Calculations with PET-OMat-S in UPET are used to determine the share of As replaced by Sb at which Al6As5P (Pm) has a transverse speed of sound of 2.81 km/s, within 0.02 km/s. Because the runs were restricted to 40, 60, 80 and 100 %, intermediate settings are not considered here.

For the first run, at 80 %, the value obtained is 2.84 km/s. Too high a value after one run leaves the direction open, so 60 % is tried next and gives 2.97 km/s.

The last step went the wrong way, so the next run is made on the other side, at 100 %. The result is 2.75 km/s. The target 2.81 km/s falls between the results for 80 % and 100 %, which are adjacent settings. Both miss the tolerance. Closest: 80 %, at 2.84 km/s. A straight line between the two results crosses the target near 87 %.